This search looks for the thickness of a film with (100) faces that brings the band gap of ZrSiO4 (I-4m2) to 3.096 eV within 0.020 eV. All runs use PBE in CP2K. Runs are possible only at the following settings: 3.7, 5.6, 7.4 and 9.3 Å.

Starting at 3.7 Å, the calculation gives 3.645 eV. Starting from an end setting gave a result that is too high. The search therefore proceeds in the one direction left open, to 5.6 Å, where the result is 3.096 eV. With this result inside the tolerance, no further runs are needed.